Finding the pressure that gives ZrO2 (fluorite) a chosen minimum optical phonon frequency

We want to find the pressure at which ZrO2 (fluorite) has a minimum optical phonon frequency of 227 cm⁻¹, to within 2 cm⁻¹. The calculations are done with SevenNet-0 in SevenNet 0.13.0. Each run must use one of the settings 0, 2, 4 and 6 GPa. Other settings are not available.

At 2 GPa, the first calculation gives 202 cm⁻¹. The value is below the target. A single run does not show the direction, so we try 4 GPa next and obtain 215 cm⁻¹. From a linear estimate through the two most recent runs, the target should lie at about 5.8 GPa. The next run is at 6 GPa, the nearest available setting, and gives 227 cm⁻¹. The target is reached within the tolerance after three runs, and the search is complete.